# Thickness of a film with (100) faces and the density of states near the Fermi level of PdIrGe (P4/nmm)

Problem: determine the thickness of a film with (100) faces that gives PdIrGe (P4/nmm) a density of states near the Fermi level of 0.780 states/eV per atom ± 0.020 states/eV per atom. Method: PBE, as run in GPAW. For this question, the available settings are 3.9, 5.8, 7.8 and 9.7 Å only.

Starting at 7.8 Å, the calculation gives 0.692 states/eV per atom. The result falls short of the target, but from one run alone the direction of change is unknown. A second run at 9.7 Å gives 0.620 states/eV per atom. That step increased the distance to the target. A run on the opposite side, at 3.9 Å, gives 0.921 states/eV per atom. The results at 3.9 Å and 7.8 Å bracket the target. A run at 5.8 Å, between them, gives 0.788 states/eV per atom. The target is reached within the tolerance after four runs, and the search ends here.